At which biaxial strain in the (0001) plane does HfNb4C2N3 (R3m) attain a strain normal to the plane of −0.88 %, within a tolerance of 0.20 %? Calculations with PET-OMat-S in UPET are used to answer this. Calculations are available only at the following settings: -1.6, -0.8, +0.8 and +1.6 %.

The first run, at −0.8 %, gives 0.92 %. At this stage the result is too high. It is known that a crystal that is stretched in a plane usually gets thinner across it. The search therefore moves to +1.6 %, where the calculated value is −1.61 %. A linear estimate based on the last two results places the target near +0.91 %. The run is made at the closest available setting, +0.8 %, and yields −0.83 %. This result is within the tolerance, and the search ends after three runs.

For reference, all runs described above are summarised below in chronological order.

| strain (%) | normal strain (%) |
|---|---|
| −0.8 | 0.92 |
| 1.6 | −1.61 |
| 0.8 | −0.83 |